We have 8 crystals of space group P4/mmm that contain bromine and want one whose minimum direct gap is 2.7 eV, give or take 0.1 eV. The minimum direct gap is calculated with HSE06 in VASP 6.6.1, one candidate at a time. All geometries come from an earlier relaxation with r2SCAN.

The mean atomic mass is already known for every candidate and is listed below.

| candidate | mean atomic mass (u) |
|---|---|
| CsPbIBr2 | 125.36 |
| K2IBr | 71.25 |
| CsCdIBr2 | 106.41 |
| Li2IBr | 55.17 |
| CsCaIBr2 | 91.94 |
| Ag2IBr | 105.64 |
| Cs2CdPbBr6 | 106.49 |
| Na2IBr | 63.20 |

We lean on earlier results for crystals of space group P4/mmm that contain bromine, in which a higher mean atomic mass mostly goes together with a smaller minimum direct gap. Our first calculation, for K2IBr, gives 5.2 eV. The result is above the target, so the next pick has a higher mean atomic mass. That is Cs2CdPbBr6, with 106.49 u, and it gives 2.7 eV. The target of 2.7 eV is met by Cs2CdPbBr6, at 2.7 eV, and we stop there after two runs.